**Biaxial strain in the (001) plane and the density of Hf2CN (C2)**

For Hf2CN (C2), we look for the biaxial strain in the (001) plane at which the density equals 13.34 g/cm³ within a tolerance of 0.02 g/cm³. The answer is found by running PET-OMAD-S calculations in UPET 0.3.1 at several settings. The settings available for runs are 0, +0.75, +1.5 and +2.25 %, and each run uses exactly one of them.

Starting at +1.5 %, the value obtained is 13.20 g/cm³.

The result up to here was too low. Given that stretching a crystal usually lowers its density, the appropriate next setting was +0.75 %, and it gave 13.33 g/cm³.

That result lies close enough to the target of 13.34 g/cm³, and no further runs were needed.